This search aimed to find, among 13 crystals of space group Pmn2_1, one whose density came within 0.1 g/cm³ of 6.5 g/cm³. Each candidate was calculated in turn with MACE-MPA-0+D3(BJ) using MACE. The search made use of the mean atomic mass, known for every candidate, as listed in the following table.

| candidate | mean atomic mass (u) |
|---|---|
| GaAlN2 | 31.18 |
| CdSeO4 | 42.56 |
| GaInN2 | 53.14 |
| AlHO2 | 15.00 |
| Li3PO4 | 14.47 |
| TiGeO4 | 30.75 |
| TaNbO5 | 50.55 |
| Mo2Se3S | 76.81 |
| In2AsP | 83.88 |
| InAlN2 | 42.45 |
| CdCu2GeS4 | 55.05 |
| GaAlSb2 | 85.06 |
| HgCdTe2 | 142.05 |

For crystals of space group Pmn2_1, a higher mean atomic mass had mostly coincided with a higher density in earlier results, so candidates were selected with this in mind.

The search began with CdSeO4, which gave 5.2 g/cm³. As the result lay below the target, Mo2Se3S was taken next for its higher mean atomic mass of 76.81 u, and it gave 6.5 g/cm³. This crystal therefore matched the target of 6.5 g/cm³, and the search was complete after two runs.